# Screening crystals that contain oxygen for their band gap

This section describes a search among 15 crystals that contain oxygen for a band gap of 1.384 eV, allowing 0.100 eV. Candidates are calculated one at a time with LDA in ABINIT.

The following table gives the mean nearest-neighbour distance for each candidate. All values come from earlier calculations.

\begin{tabular}{lrr}
\hline
candidate & structure & mean nearest-neighbour distance (Å) \\
\hline
HfSi2SnO8 & Cmmm & 1.8224 \\
SrZr2PbO6 & Fm-3m & 2.2206 \\
Mg2SiGeO6 & R3 & 1.8329 \\
TiO2 & P3\_121 & 1.7916 \\
Ba2SO & P4/mmm & 2.9752 \\
ZrGe3O8 & P2/m & 1.8956 \\
Mg3ZnO4 & P3m1 & 1.9502 \\
HfGeO4 & Cmmm & 1.9161 \\
ScInO3 & R3c & 2.0510 \\
Sr2TeO & P4/mmm & 3.0040 \\
Li8SnO6 & P6\_3cm & 1.9079 \\
BaO & P6\_3/mmc & 2.5785 \\
TiO2 & P6\_222 & 1.7918 \\
Ba2ZrTiO6 & Fm-3m & 2.1508 \\
BeO & rock salt & 1.7887 \\
\hline
\end{tabular}

We know from earlier results that, within crystals that contain oxygen, a larger mean nearest-neighbour distance usually comes with a smaller band gap, and we let this guide the choice.

For TiO2 (P6_222), the first candidate, the calculation yields 3.500 eV. To bring the value down, the next candidate is SrZr2PbO6, with a larger mean nearest-neighbour distance, namely 2.2206 Å. Its result is 3.006 eV. Since the value is too high, we choose BaO, which has a larger mean nearest-neighbour distance of 2.5785 Å. The calculation yields 2.036 eV. This is too high, so the next candidate should have a larger mean nearest-neighbour distance. We take Ba2SO, with a mean nearest-neighbour distance of 2.9752 Å, and obtain 1.470 eV. The result agrees with the target within the tolerance, so the search ends with this crystal.